Finding the biaxial strain in the (100) plane that gives TiTaRu2 (P4/mmm) a chosen volume per atom

For TiTaRu2 (P4/mmm) we are looking for the biaxial strain in the (100) plane that gives a volume per atom of 15.568 Å³, with a tolerance of 0.060 Å³. The calculations use MACE-MPA-0 in MACE. The list of possible settings is short: -3, -1.5, 0, +1.5 and +3 %. Nothing outside that list can be run.

First we try 0 %. The result is 15.152 Å³. Here the physics tells us where to go: stretching a crystal usually gives it more volume. Our value is too low, so we step to +3 % and get 15.703 Å³. Since the results at 0 % and +3 % fall on opposite sides of the target, we go to +1.5 %, between the two. That gives 15.393 Å³. There is no setting left to try. Between +1.5 % and +3 %, which are neighbours, the result passes 15.568 Å³, but both runs fall outside the tolerance. We report +3 % as the closest, with 15.703 Å³, and note that a straight line between the two results gives about +2.3 %.